Using CP2K 2026.2 and LDA, we search for the biaxial strain in the (0001) plane at which Sn3SeS5 (P3m1) reaches a density of 5.110 g/cm³ within 0.005 g/cm³. Calculations are available only at the following settings: -2.25, -1.5, -0.75 and 0 %.

The first run, at -0.75 %, gives 5.037 g/cm³. So far the result is too low. We know that stretching a crystal usually lowers its density. Following that, the next run uses -2.25 % and yields 5.109 g/cm³. Here the result meets the target within the tolerance, and the search is complete after two runs.